## Worked example: choosing among crystals that contain fluorine by minimum direct gap

We want to find, among 11 crystals that contain fluorine, a crystal with a minimum direct gap of 4.830 eV, allowing 0.300 eV either way. The minimum direct gap is calculated one candidate after another with r2SCANh in VASP. We start from structures that had already been relaxed with PBEsol.

The table below gives the mean atomic mass of each candidate, which is known in advance.

```
candidate,mean atomic mass (u)
KNa2ScF6 (Fm-3m),24
CaF2 (fluorite),26
ScAgF4 (P4/mmm),38
Au4NF (P-43m),137
CoF2 (rutile),32
NiF2 (rutile),32
LiVF3 (R-3),23
Na2ScCuF6 (Fm-3m),27
NaSbF6 (Fm-3m),32
LiTaF3 (R-3),49
NaHF2 (R-3m),15
```

Earlier results for crystals that contain fluorine show that mean atomic mass and minimum direct gap mostly move in opposite directions, so that a higher mean atomic mass tends to go with a smaller value of minimum direct gap. We use this to guide the choice among the candidates.

The first candidate is Na2ScCuF6, and its minimum direct gap comes out as 1.451 eV.

We are below the target and therefore move to a lower mean atomic mass. For LiVF3, at 23 u, we find 4.558 eV.

We have therefore found the crystal we were looking for, after two runs in total.